The goal is to find the share of C replaced by Si that gives CN (Pnnm) a lattice parameter c of 2.6225 Å, within 0.0300 Å. Calculations with PBEsol in Quantum ESPRESSO are used for this. We were limited to runs at 0, 25, 50, 75 and 100 %.

The first run, at 25 %, gives 2.4790 Å.

The result is below the target. With only one run, the direction is not yet known. A second run at 0 % gives 2.3638 Å.

A straight line through the last two runs reaches the target at about 56 %. The nearest available setting is 50 %. It gives 2.6191 Å.

This value is close enough to 2.6225 Å. No further runs are needed.